This entry searches 12 crystals that contain arsenic for one whose minimum direct gap is 1.464 eV to within 0.070 eV. Candidates are calculated one after another with mBJ, using VASP. Structural relaxation was done separately, with r2SCAN, prior to the calculations reported here. What is known beforehand is the mean atomic mass of each candidate, as given below.

| candidate | structure | mean atomic mass (u) |
|---|---|---|
| Na4HgAs2 | R-3m | 63.20 |
| ZnGeAs2 | I-42d | 71.96 |
| In3SbAsP | Cm | 95.35 |
| NbPb2AsO6 | Pmm2 | 67.82 |
| AlGaIn2As4 | P-4m2 | 78.25 |
| Al4GaAs5 | Cm | 55.23 |
| B3SbAsP | Cm | 43.35 |
| GaIn5As6 | P31m | 91.11 |
| AlIn3Sb2As2 | C2 | 95.60 |
| MgVAsO6 | Cm | 27.35 |
| Bi3AsTe5Se | Cm | 141.88 |
| AlGa5As6 | Cm | 68.76 |

Earlier results for crystals that contain arsenic point to a tendency for the minimum direct gap to be smaller when the mean atomic mass is higher, and the search makes use of this.

The search opens with AlGaIn2As4, for which the result is 1.169 eV.

The value is too low, which points to a lower mean atomic mass. The next choice, NbPb2AsO6 at 67.82 u, yields 1.252 eV.

A linear estimate through the previous two points places the target at a mean atomic mass near 41.18 u. Of the untried candidates, B3SbAsP with 43.35 u lies closest and comes out at 1.465 eV.

With this the result falls inside the tolerance, which identifies the crystal that was looked for.